In this example we had 10 crystals that contain tin and wanted to find one with a band gap of 1.85 eV, within 0.09 eV. We calculated the band gap with LDA in GPAW, one candidate at a time.

The table below lists the mean atomic mass of each candidate, which was already known before the search.

| candidate | mean atomic mass (u) |
|---|---|
| HfSn3O8 (C2/m) | 55.2 |
| Si2SnO6 (C2) | 30.1 |
| Sn2SeS (R-3m) | 87.1 |
| PtSnS4 (P3m1) | 73.7 |
| MgSn2O4 (C2/m) | 46.5 |
| ZnSnSe2 (R3m) | 85.5 |
| Mg2SnPBr3 (P4/mmm) | 62.6 |
| GeSn5Pb4 (Imm2) | 149.5 |
| ZnSnO3 (C2/m) | 46.4 |
| TiCd2SnO6 (R3) | 48.7 |

We used a trend seen in earlier results for crystals that contain tin: those with a higher mean atomic mass mostly had a smaller band gap. This guided which candidate we picked. Our first calculation was for MgSn2O4, which gave 0.67 eV. The last value was too low, so we looked for a lower mean atomic mass. With 30.1 u, Si2SnO6 fit, and it gave 3.36 eV. Using a linear estimate from the last two results, we expected the target at a mean atomic mass of about 39.3 u. Among the remaining candidates, ZnSnO3 was nearest, at 46.4 u. It gave 0.88 eV. At this point the search stopped without a match. Based on the results so far and the rule that guided the search, the crystal we wanted should have had a mean atomic mass between 30.1 u and 46.4 u, but none of the untried candidates fell in that range. The closest result came from ZnSnO3, with 0.88 eV.